Worked example: searching crystals of space group P4/mmm for a target mean nearest-neighbour distance

Here is a search problem. Which of these 11 crystals of space group P4/mmm has a mean nearest-neighbour distance of 2.22 Å to within 0.02 Å? We answer it with GPAW at the PBEsol level, one candidate after another.

To guide the choice, we use the mean atomic mass, which is known for all candidates:

```
candidate,mean atomic mass (u)
Rb2CdPbBr6,97.0
Ti2CrAl12Mo,35.5
TaCo2Cu,90.6
In2Pt8Te,174.4
Mn2CdSi,62.6
HfRuSe4,99.2
Ba2HfTiO6,59.7
CaZnF4,30.2
Sr2ZrRuO6,46.4
La2AlRuO6,50.2
AgIr3,171.1
```

To choose the next candidate, we use a trend from earlier results for crystals of space group P4/mmm: where the mean atomic mass is higher, the mean nearest-neighbour distance is mostly larger too. As a first try we take Mn2CdSi. The calculated mean nearest-neighbour distance is 2.52 Å. That's above the target. Next is CaZnF4, whose mean atomic mass is lower at 30.2 u, and it gives 2.23 Å. That matches the target of 2.22 Å, so the search ends with this crystal.